Using HSE06 in the unnamed code, I search for the strain along [111] under uniaxial stress that gives CaF2 (fluorite) a transverse strain of 0.17 %, with a tolerance of 0.03 %. The workflow only runs at a fixed set of settings, so I can choose among -1, -0.5, +0.5 and +1 % and no other values.

Starting at +0.5 %, I get −0.16 %.

At this point the result was too low. It is known that a crystal that is stretched in one direction usually shrinks across it, so the next run used −0.5 % and gave 0.16 %. The search is complete after two runs, as the result falls within the tolerance.